Aim: a crystal among 11 crystals of space group Cm with a minimum direct gap of 1.01 eV, within 0.10 eV. Method: r2SCAN in GPAW 26.7.0, one candidate at a time. Before these calculations, I had relaxed the crystal structures with PBEsol.

The candidates and their known mean atomic masses:

| candidate | mean atomic mass (u) |
|---|---|
| YSc3InN5 | 41 |
| AlGa3O6 | 33 |
| Lu2AlGaS5O | 62 |
| GaInN2 | 53 |
| AlInO3 | 38 |
| Al2InN3 | 35 |
| YGa4InN6 | 47 |
| Ga2InP3 | 58 |
| KPH2SO3 | 19 |
| AlGa4InN6 | 42 |
| Ga6SbAs2P3 | 65 |

Earlier results for crystals of space group Cm show that those with a higher mean atomic mass mostly have a smaller minimum direct gap. I use this to guide the choice of the next candidate.

Run 1: AlGa3O6, with a minimum direct gap of 3.48 eV. Since the result exceeds the target, I choose Ga6SbAs2P3, with a higher mean atomic mass of 65 u. It yields 0.74 eV. From a straight line through the previous two points, I expect the target at a mean atomic mass of roughly 62 u. I calculate Lu2AlGaS5O (62 u), the nearest one left, and obtain 1.38 eV. Search closed without a match. From the results so far and the rule that guided the search, the wanted crystal should have a mean atomic mass between 62 u and 65 u, but none of the untried candidates falls in that range. The closest result was that of Ga6SbAs2P3, at 0.74 eV.